Search among crystals of three elements for a wanted elastic constant C44

Among 10 crystals of three elements, we looked for a crystal with an elastic constant C44 of 28 GPa, within 4 GPa. Each candidate was calculated separately with PBEsol+D3(BJ) in GPAW.

The table below gives the mean nearest-neighbour distance for each candidate, taken from calculations made earlier.

| candidate | mean nearest-neighbour distance (Å) |
|---|---|
| MgZnSe2 (P-6m2) | 2.4900 |
| NaCdF3 (cubic perovskite) | 2.3418 |
| B2AsP (P-4m2) | 1.9812 |
| GaBP2 (R3m) | 2.0620 |
| B2SbAs (P-4m2) | 2.1187 |
| Cd2SeS (P-4m2) | 2.5281 |
| TlCuS2 (P-4m2) | 2.3327 |
| CsSnAs (P6_3mc) | 2.9532 |
| ZnCd3Te4 (P-43m) | 2.6671 |
| Hg2SeS (P-4m2) | 2.5606 |

Earlier results for crystals of three elements showed that those with a larger mean nearest-neighbour distance mostly had a lower elastic constant C44, and this guided the choice of candidates.

The search began with NaCdF3. Its elastic constant C44 was calculated as 8 GPa. Since the value was too low, the next candidate had a smaller mean nearest-neighbour distance. This was TlCuS2, with a mean nearest-neighbour distance of 2.3327 Å, and it gave 29 GPa. With this result close enough to 28 GPa, the search among the crystals was complete.